Using HSE06@PBE in GPAW 26.7.0, we look for the strain along [110] under uniaxial stress that brings the band gap of In2Tl2IBr2Cl (P4mm) to 2.01 eV, with a tolerance of 0.01 eV. The atomic positions and cell shapes were relaxed in advance, using PBE. The available settings are limited to -3.6, -2.4, -1.2 and 0 %.

Starting at -1.2 %, the result is 2.07 eV. That is too high, and a single run doesn't tell us which way to go, so a second run is made at -2.4 %. It gives 2.01 eV. The result falls within the tolerance, so the search is finished after two runs.